**Setting the biaxial strain in the (0001) plane to reach a wanted minimum direct gap for SiGe (R-3m)**

We want the biaxial strain in the (0001) plane that brings the minimum direct gap of SiGe (R-3m) to 1.92 eV, with a tolerance of 0.03 eV. To find it, we run calculations with PBE0@PBE in GPAW 26.7.0 at several settings. Before these calculations, the crystal structures had been relaxed with PBEsol. Keep in mind that results can be obtained for -1, -0.5, 0, +0.5 and +1 % only, so those are the settings we can check.

At 0 %, the first calculation gives 2.07 eV. That is too high. From one run we cannot tell which way to go, so we try +1 % next. It gives 1.75 eV. The last two runs define a straight line that meets the target at around +0.47 %. At +0.5 %, the closest setting, we get 1.91 eV. The result falls within the tolerance, so the search is finished after three runs.